Setting the density of VB2 (P6/mmm) by means of share of V replaced by Ta

This section looks for the share of V replaced by Ta that gives VB2 (P6/mmm) a density of 10.238 g/cm³, within 0.400 g/cm³. All runs use PET-MAD-S 1.6 in UPET. Calculations are available only at 0, 33.3, 66.7 and 100 %.

The starting point is 0 %. There the value is 5.203 g/cm³. A value that is too low came from the first run. That run used a setting at the end of the range. The remaining candidates all lie on one side. 33.3 % comes next. The result is 7.795 g/cm³. A linear estimate from the last two runs puts the target near 65 %. The closest setting that can be used is 66.7 %. The run there gives 10.130 g/cm³. The result matches the target of 10.238 g/cm³ within the tolerance. No further run is needed.

Below, each run appears as one row. The rows follow the order in which the runs were made.

| share replaced (%) | density (g/cm³) |
|---|---|
| 0 | 5.203 |
| 33.3 | 7.795 |
| 66.7 | 10.130 |